**Finding the strain along [100] under uniaxial stress that gives Be2SeS (I-42d) a chosen basal-plane lattice thermal conductivity at 300 K**

At which strain along [100] under uniaxial stress does the basal-plane lattice thermal conductivity at 300 K of Be2SeS (I-42d) come to 63.20 W/(m K), within 0.20 W/(m K)? This is answered with PET-OMAD-S+D3(BJ) in UPET 0.3.1. Values can be obtained at -0.8, 0, +0.8 and +1.6 %, but not in between.

At 0 %, the first run gives 67.47 W/(m K). This lies above the target. To find the direction, a second run is made at +0.8 %. The result is 64.88 W/(m K). A linear estimate from the last two runs puts the target near +1.32 %. The closest available setting is +1.6 %, which gives 63.27 W/(m K). That is within the tolerance, so no further run is needed.